The question is at which pressure the change in volume per atom of RhIrO4 (Cmmm) reaches −5.1 %, within 0.2 %. Calculations with r2SCAN in the unnamed code answer it. Runs are possible only at the following settings: 4, 8, 12 and 16 GPa.

The search starts at 8 GPa. The result is −2.7 %. This is above the target. A second point is needed to see the trend. It is taken at 16 GPa and gives −5.1 %. This matches the target of −5.1 % closely enough. The search ends.